Which of these 11 crystals that contain nickel has a longitudinal speed of sound of 4.8 km/s, within 0.1 km/s? I calculated the longitudinal speed of sound one candidate at a time with PBEsol in VASP. Earlier calculations give the volume per atom of every candidate, listed below.

```
candidate,structure,volume per atom (Å³)
ZrNiSi,Pnma,14.607
NiRh2,P-3m1,12.608
Al3Ni2Rh,P4/mmm,12.238
TiAlNiRu,P4mm,13.123
NiS,rock salt,12.608
LaNiSb,half-Heusler,23.138
Ni4Si3Ge,R3,11.540
NiGe2,fluorite,15.173
Cd3Ni,Cu3Au type,17.166
NiRu2,P-3m1,12.575
Co3NiSi3Ge,R3,11.015
```

Past results on crystals that contain nickel point one way. A larger volume per atom usually comes with a lower longitudinal speed of sound, and that helps decide what to try.

First candidate: NiRu2. Its longitudinal speed of sound comes out at 6.5 km/s. That's too high, so next is a crystal with a larger volume per atom: Cd3Ni, at 17.166 Å³. It gives 3.8 km/s. The last two results, joined by a straight line, point to a volume per atom of about 15.466 Å³. Among the candidates left, NiGe2 is nearest, with 15.173 Å³, and gives 4.8 km/s. That is the one. Finished after three runs.